8 crystals of space group P2/m that contain chlorine are candidates. Target bulk modulus: 17.8 GPa, within 0.2 GPa. Each is calculated in turn with PBE+D3(BJ) in VASP. From earlier calculations, the candidates have the following volumes per atom.

```
candidate  volume per atom (Å³)
Mg2Br3Cl                 25.414
CaZnCl4                  24.322
ScAgCl4                  24.661
MgCdCl4                  23.638
MgZnCl4                  21.587
ZnCdCl4                  23.209
MnPbI2Cl2                31.510
CaMgCl4                  24.766
```

For crystals of space group P2/m that contain chlorine, earlier results link a larger volume per atom mostly to a lower bulk modulus, which guides the next choice.

Run 1 is MgZnCl4, with bulk modulus at 23.6 GPa.

To bring the result down, MnPbI2Cl2 was tried, having a larger volume per atom of 31.510 Å³. It gives 17.8 GPa.

This crystal meets the target of 17.8 GPa within tolerance. Search ends.